Using CP2K with PBE, we go through 11 crystals of space group Cmcm, one at a time, to find an effective hole mass of 1.712 mₑ within 0.070 mₑ.

For each candidate, the band gap is known from earlier calculations and appears below.

```
candidate	band gap (eV)
SrPbO3	0.57
Ga2Tl2Te3S	0.54
ZnGe2O5	1.01
RbKNiO2	1.09
CsCu2I3	1.81
K2AgBi	0.75
KLiZrS3	1.37
CsAgO	1.45
LiMgF3	7.08
Cd2SnF6	2.36
ScAlGaN3	1.68
```

Earlier results for crystals of space group Cmcm show that those with a larger band gap mostly have a larger effective hole mass. We use this to guide the choice.

First up is SrPbO3. Its effective hole mass is 0.578 mₑ. That is too low, so the next candidate should have a larger band gap: Cd2SnF6, with 2.36 eV. It gives 4.012 mₑ. A straight line through the last two results puts the target at a band gap of about 1.16 eV. Of the crystals left, RbKNiO2 comes nearest, at 1.09 eV, and gives 1.708 mₑ. That lies close enough to 1.712 mₑ, so this is the crystal the search was meant to find.